**Screening crystals that contain bismuth by effective electron mass**

The question is which of 14 crystals that contain bismuth has an effective electron mass of 0.326 mₑ, to within 0.020 mₑ. We answer it with PBE+D3 calculations in CP2K 2026.2, one candidate at a time.

Earlier calculations report the band gap of all candidates, and the table below summarises these values.

| candidate | structure | band gap (eV) |
|---|---|---|
| Bi2Sb2TeSe2S3 | Pm | 0.5 |
| BiCl3 | P-31m | 2.9 |
| Bi4Sb4Te5SeS6 | Pm | 0.6 |
| Bi4TeSe2S3 | Cm | 0.5 |
| Bi3SbTe3Se3 | Cm | 0.3 |
| Bi3SbTe3Se2S | Cm | 0.3 |
| CuBiO2 | P3m1 | 0.9 |
| Bi4TeS5 | C2/m | 0.7 |
| Bi4TeSeS4 | Cm | 0.5 |
| Hg3Bi2S2Cl8 | C2/m | 2.8 |
| LiBiO3 | R-3 | 1.0 |
| BiBr3 | P-31m | 2.5 |
| ZnBi2S4 | I-42d | 1.2 |
| BiSbSe2Cl2 | P2_1/m | 1.4 |

We rely on earlier results for crystals that contain bismuth, in which a larger band gap mostly accompanies a larger effective electron mass, to select among the candidates.

1. We start with BiCl3, whose effective electron mass comes out at 0.750 mₑ.
2. To bring the value down, we select BiSbSe2Cl2, whose band gap of 1.4 eV is smaller, and obtain 0.322 mₑ.

With this result, the search finds the crystal that matches the target of 0.326 mₑ.